**Which of the crystals that contain tin has the formation energy we need**

This search covers 11 crystals that contain tin and looks for a formation energy of -0.297 eV/atom within 0.060 eV/atom, using rev-vdW-DF2 as implemented in VASP 6.6.1 for one candidate after another.

For every candidate we already know the mean atomic mass. It is listed below.

```json
[
  {"candidate": "Cu2GeSnO4 (P4mm)", "mean atomic mass (u)": 47.80},
  {"candidate": "ReMoSn2S8 (P3m1)", "mean atomic mass (u)": 64.67},
  {"candidate": "Ge3SnSe3S (R3m)", "mean atomic mass (u)": 75.70},
  {"candidate": "In6Sn3Te11Se (Cm)", "mean atomic mass (u)": 120.36},
  {"candidate": "GeSn5O6 (P4mm)", "mean atomic mass (u)": 63.51},
  {"candidate": "NbSnTe2Se2 (P2/m)", "mean atomic mass (u)": 104.13},
  {"candidate": "CdSnF4 (R-3m)", "mean atomic mass (u)": 51.19},
  {"candidate": "MoSn3S8 (Pm)", "mean atomic mass (u)": 59.05},
  {"candidate": "TiSn2Se5S (P3m1)", "mean atomic mass (u)": 79.13},
  {"candidate": "CdSnIBr3 (Cm)", "mean atomic mass (u)": 99.62},
  {"candidate": "CaZnSn2O4 (P4mm)", "mean atomic mass (u)": 50.86}
]
```

To pick candidates we lean on earlier results for crystals that contain tin: those with a higher mean atomic mass mostly have a higher formation energy.

First up is CaZnSn2O4, with a result of -1.765 eV/atom. That is too low, so next we take a crystal with a higher mean atomic mass: NbSnTe2Se2, whose mean atomic mass is 104.13 u. It gives -0.395 eV/atom. To bring the value up we choose a higher mean atomic mass: In6Sn3Te11Se has 120.36 u and gives -0.275 eV/atom. The result lies within the tolerance, so this crystal is the one we wanted.